**Searching among crystals that contain arsenic for a chosen band gap**

To find a crystal among 12 crystals that contain arsenic whose band gap is 1.75 eV, within 0.08 eV, we run HSE06+D3(BJ) calculations in VASP for one candidate at a time. Before these calculations, all structures were relaxed with PBEsol.

The following table gives the known mean atomic mass for every candidate.

```
candidate	structure	mean atomic mass (u)
Ca3AsN	Pnma	41.83
GaInAs2	P3m1	83.60
K10Au2AsP3	P3m1	59.55
Al2B2SbAsP2	Cm	41.78
Ca12AsP3N4	Pm	35.24
Al3InAs4	R3m	61.93
Al5As4P	Imm2	46.56
Si2As3PO14	P1	26.79
Al3As2P	P3m1	43.63
K5AuAsP	P6_3mc	62.29
AlIn2As3	P-3m1	80.23
Al3SbAs4	P-43m	62.80
```

Since earlier results for crystals that contain arsenic show that a higher mean atomic mass mostly goes with a smaller band gap, this trend serves as a guide in the search. We begin with K5AuAsP, which gives 1.16 eV. Since the result is too low, we move to Al3InAs4, whose mean atomic mass of 61.93 u is lower. Its result is 1.73 eV. The result agrees with 1.75 eV within the tolerance, so this is the crystal that was sought.